## Search over strain along [1-100] under uniaxial stress for a prescribed Fermi velocity of AuSn (NiAs type)

This search determines the strain along [1-100] under uniaxial stress that brings the Fermi velocity of AuSn (NiAs type) to 11.969 ×10⁵ m/s, within 0.003 ×10⁵ m/s. Calculations use HISS and are performed in the unnamed code. Runs are available only at the following settings: 0, +1, +2 and +3 %.

Starting at 0 %, the result is 11.979 ×10⁵ m/s. Run 1 was made at an extreme setting, and its result was too high. The search therefore continues on one side only, with +2 %. Result: 11.967 ×10⁵ m/s. The tolerance is met. No further runs are made. Between the calculated points, 11.969 ×10⁵ m/s would be reached near +1.67 %, as obtained by interpolation.